Screening crystals of space group R3m that contain oxygen by effective electron mass

One of 14 crystals of space group R3m that contain oxygen is to be found whose effective electron mass is 2.473 mₑ, to within 0.090 mₑ. PBEsol calculations in Quantum ESPRESSO 7.5 treat one candidate at a time. Table: minimum direct gap for each candidate, from earlier calculations.

```
candidate,minimum direct gap (eV)
CaTiO2F2,2.9
CsNO3,3.2
InAsO3,3.0
SrMgSO,2.2
MgAlInO4,2.8
AlAgPt3O8,1.1
MgCdO2,0.7
AlBiO3,2.8
TiSnPb2O6,2.7
NaSbSeO,1.8
CaAlInO4,2.5
HfSnO3,2.7
TlNO3,3.0
MgZn4O5,0.9
```

Since earlier results for crystals of space group R3m that contain oxygen mostly pair a larger minimum direct gap with a larger effective electron mass, the search is guided by the minimum direct gap.

The search starts with AlBiO3, which gives 0.293 mₑ. The result is below the target. A larger minimum direct gap is needed, so CsNO3 (3.2 eV) comes next and gives 2.477 mₑ. This matches the target of 2.473 mₑ, so this crystal is the one sought. The search ends after two runs.